Candidate by candidate, PET-OMat-S calculations in UPET test 14 crystals that contain nitrogen for a Young's modulus within 10.00 GPa of 160.88 GPa.

Earlier work has calculated the formation energy for all candidates. The table lists them.

| candidate | structure | formation energy (eV/atom) |
|---|---|---|
| YSc3In3N7 | I4mm | -0.9473 |
| Hf3CN2 | Immm | -1.5921 |
| HfTi2CN2 | Immm | -1.5071 |
| AlGa2In3N6 | Cm | -0.3518 |
| Hf3CN2 | Cmmm | -1.5878 |
| In4Sb2PN | R3m | 0.1280 |
| HfW5N6 | C2/m | -0.2465 |
| Sc3AlGa2N6 | Cm | -1.2148 |
| Sc4AlGaN6 | C2/m | -1.4635 |
| ScAl2B5N8 | Cm | -0.8921 |
| Y2InN3 | C2/m | -1.1058 |
| Zr6HfRuN8 | P2/m | -1.5208 |
| GaIn2N3 | Cmc2_1 | -0.1171 |
| ZrHf2TiN4 | Cm | -1.7916 |

For crystals that contain nitrogen, earlier results link the two properties in opposite directions: where the formation energy is higher, the Young's modulus is mostly lower. That pattern steers the search.

For HfW5N6, the first candidate, the calculation returns 298.24 GPa. Too high. We turn to In4Sb2PN, whose formation energy is higher at 0.1280 eV/atom, and obtain 22.96 GPa. On a straight line, the target sits at a formation energy around -0.0596 eV/atom. We pick GaIn2N3, whose formation energy of -0.1171 eV/atom comes closest, and obtain 167.68 GPa. With that, the search finds its crystal and ends.